## Matching a specified Young's modulus among crystals that contain sulfur

Using UPET 0.3.1 and PET-MAD-S 1.6, the Young's modulus is calculated for candidates from a set of 12 crystals that contain sulfur, one at a time, until a value within 1.00 GPa of 77.31 GPa is found. Earlier calculations give the following values of volume per atom for the candidates.

```json
[
  {"candidate": "CdSnSeS", "structure": "P4/mmm", "volume per atom (Å³)": 23.73},
  {"candidate": "CaMg2CdS4", "structure": "Cm", "volume per atom (Å³)": 25.33},
  {"candidate": "SnS2", "structure": "Fd-3m", "volume per atom (Å³)": 23.58},
  {"candidate": "Zr3PtS8", "structure": "R-3m", "volume per atom (Å³)": 22.89},
  {"candidate": "CdHgSeS", "structure": "P222", "volume per atom (Å³)": 27.50},
  {"candidate": "Zn4Sb2S", "structure": "P4/mmm", "volume per atom (Å³)": 22.60},
  {"candidate": "CdHg2SnS4", "structure": "Pmmm", "volume per atom (Å³)": 21.61},
  {"candidate": "CuInS2", "structure": "Pmn2_1", "volume per atom (Å³)": 21.29},
  {"candidate": "MoSn3S8", "structure": "R-3m", "volume per atom (Å³)": 23.62},
  {"candidate": "Mg6TeSe3S2", "structure": "P3m1", "volume per atom (Å³)": 26.19},
  {"candidate": "Al4Cu4Se7S", "structure": "Imm2", "volume per atom (Å³)": 21.13},
  {"candidate": "Cd4TeS3", "structure": "Cm", "volume per atom (Å³)": 27.58}
]
```

The choice is guided by earlier results for crystals that contain sulfur: in these, the Young's modulus is mostly lower where the volume per atom is larger.

The search begins with CdHgSeS, which gives 38.23 GPa.

Since the value falls short of the target, the search moves to a smaller volume per atom. CuInS2, at 21.29 Å³, gives 59.36 GPa.

The value is too low. Al4Cu4Se7S, with its smaller volume per atom of 21.13 Å³, is calculated next and yields 76.82 GPa.

The search is complete: the crystal sought has been identified after three runs.